We look for a crystal with a band gap of 10.44 eV, give or take 0.20 eV, among 12 crystals that contain oxygen. The band gap is computed for one candidate after another, with GLLB-SC in GPAW. Before these calculations, all structures were relaxed with PBEsol.

The mean atomic mass of each candidate is known beforehand and is shown below.

<table>
<tr><th>candidate</th><th>structure</th><th>mean atomic mass (u)</th></tr>
<tr><td>CO2</td><td>P4_32_12</td><td>14.67</td></tr>
<tr><td>TiO2</td><td>Pnma</td><td>26.62</td></tr>
<tr><td>SiSn3O8</td><td>P2</td><td>42.68</td></tr>
<tr><td>YGaO3</td><td>C2/m</td><td>41.33</td></tr>
<tr><td>Ti3GeO8</td><td>C2</td><td>28.69</td></tr>
<tr><td>HfPbO3</td><td>cubic perovskite</td><td>86.74</td></tr>
<tr><td>TiGe2O6</td><td>C2</td><td>32.12</td></tr>
<tr><td>Sr2TaAlO6</td><td>I4/m</td><td>47.92</td></tr>
<tr><td>TaNO</td><td>P2_1/c</td><td>70.32</td></tr>
<tr><td>SrMgHfTiO6</td><td>F-43m</td><td>43.43</td></tr>
<tr><td>CdSnO3</td><td>R-3</td><td>55.82</td></tr>
<tr><td>Li2Si2O5</td><td>Ccc2</td><td>16.67</td></tr>
</table>

Past results for crystals that contain oxygen point the way: a higher mean atomic mass has mostly come with a smaller band gap, and the choice follows from that.

1. First up is CdSnO3, with a band gap of 2.94 eV.
2. Too low a value calls for a lower mean atomic mass. The candidate CO2, with 14.67 u, is calculated next and gives 10.45 eV.

This crystal meets the requirement, which finishes the search after two runs.